### Crystals of space group P-3m1 screened for a target Fermi velocity

The task is to find, among 8 crystals of space group P-3m1, one whose Fermi velocity equals 6.934 ×10⁵ m/s within 0.200 ×10⁵ m/s. Calculations with LDA (VWN) in FLEUR are done one candidate at a time. A prior relaxation with rev-vdW-DF2 provided the crystal structures. The table gives the mean atomic mass of each candidate. These values are known in advance.

```
candidate  mean atomic mass (u)
P                         30.97
In2PN                     68.66
B2PN                      16.65
Ga2PN                     46.11
FeCl2                     42.25
Al2PN                     24.74
CrTe2                    102.40
B2SbN                     39.35
```

The choice is guided by a trend. For crystals of space group P-3m1, those with a higher mean atomic mass mostly show a lower Fermi velocity.

The starting candidate is Al2PN. The value obtained is 9.709 ×10⁵ m/s.

The result lies above the target. We therefore turn to a crystal with a higher mean atomic mass: FeCl2, at 42.25 u. Its value is 1.368 ×10⁵ m/s.

A straight line through the last two results puts the target at a mean atomic mass of about 30.57 u. Of the remaining candidates, P comes nearest, at 30.97 u. It gives 6.840 ×10⁵ m/s.

This crystal meets the requirement, and the search ends.